Which of these 13 crystals of three elements has a band gap of 5.755 eV, within 0.100 eV? I calculate the band gap one candidate at a time, with HSE06@PBE in GPAW. The geometries come from an earlier PBEsol relaxation.

Known mean atomic mass for all candidates:

| candidate | structure | mean atomic mass (u) |
|---|---|---|
| Ba5CdO6 | Pmmm | 74.6 |
| YH3O3 | P6_3/m | 20.0 |
| Ga2AsN | Cm | 57.1 |
| CsPbBr3 | Pnma | 116.0 |
| Ca4Se3O | Pm-3m | 51.7 |
| Ca3NCl3 | Pm-3m | 34.4 |
| Ga3InN4 | Pm | 47.5 |
| Cd2SiO4 | spinel | 45.3 |
| Al6TeO12 | R-3 | 25.3 |
| Al2Ga3As5 | Cm | 63.8 |
| TlAgI2 | I4/mcm | 141.5 |
| AlGaO3 | R-3c | 28.9 |
| ZnGe2O5 | Cmcm | 36.3 |

My choice follows earlier results for crystals of three elements, in which the band gap is mostly smaller where the mean atomic mass is higher.

The first calculation, for Cd2SiO4, gives 2.828 eV. That is below the target. Next is YH3O3, with a lower mean atomic mass of 20.0 u. Result: 5.731 eV. This crystal fits, which ends the search.